# Finding a target effective electron mass among crystals of three elements

To find, among 10 crystals of three elements, the one with an effective electron mass of 0.08 mₑ, within 0.02 mₑ, I calculated the candidates one by one using r2SCAN in VASP. The following table gives the band gap of all the candidates, as found in earlier calculations.

<table>
<tr><th>candidate</th><th>structure</th><th>band gap (eV)</th></tr>
<tr><td>MgCd3Te4</td><td>P-43m</td><td>1.6</td></tr>
<tr><td>HfSi3O8</td><td>Immm</td><td>4.3</td></tr>
<tr><td>HfGaAu</td><td>half-Heusler</td><td>0.7</td></tr>
<tr><td>NaCuO</td><td>I4/mmm</td><td>1.7</td></tr>
<tr><td>CsAu3S2</td><td>P-3m1</td><td>2.4</td></tr>
<tr><td>K4HgP2</td><td>R-3m</td><td>1.3</td></tr>
<tr><td>Cd5Te3Se2</td><td>Cm</td><td>1.0</td></tr>
<tr><td>MgGeSb2</td><td>Pna2_1</td><td>0.6</td></tr>
<tr><td>CdHgS2</td><td>R3m</td><td>0.5</td></tr>
<tr><td>Zn2TeSe</td><td>R3m</td><td>1.0</td></tr>
</table>

The choice was guided by earlier results for crystals of three elements, where those with a larger band gap mostly also have a larger effective electron mass.

For NaCuO, the first one I calculated, the result was 0.65 mₑ.

To bring the value down, the next candidate needed a smaller band gap, so I took CdHgS2 (0.5 eV), which gave 0.06 mₑ.

That matches 0.08 mₑ, so this crystal is the one the search was after.